Among 8 crystals of space group R3m that contain tellurium, we look for a band gap of 0.45 eV, allowing 0.05 eV. Candidates are calculated one after another with PW91 in FLEUR. Before the calculations, the structures were relaxed using PBEsol. Each candidate's mean atomic mass is already available, as shown below.

| candidate | mean atomic mass (u) |
|---|---|
| Ge4SnTe5 | 105 |
| HgCdTe2 | 142 |
| HgZnTe2 | 130 |
| Cd2SnPb2Te5 | 140 |
| MgZnTe2 | 86 |
| CdHgTeS | 118 |
| ZnCdTe2 | 108 |
| MgCdTe2 | 98 |

We are guided by a trend from earlier results for crystals of space group R3m that contain tellurium: a higher mean atomic mass mostly comes with a smaller band gap. The first result, for Cd2SnPb2Te5, is 0.00 eV. The value is too low, and CdHgTeS, having a lower mean atomic mass of 118 u, is therefore examined. It gives 0.00 eV. Since the value falls short, we try Ge4SnTe5, whose mean atomic mass is lower at 105 u. It gives 0.43 eV. With this result the crystal meets the target of 0.45 eV, and we stop after three runs.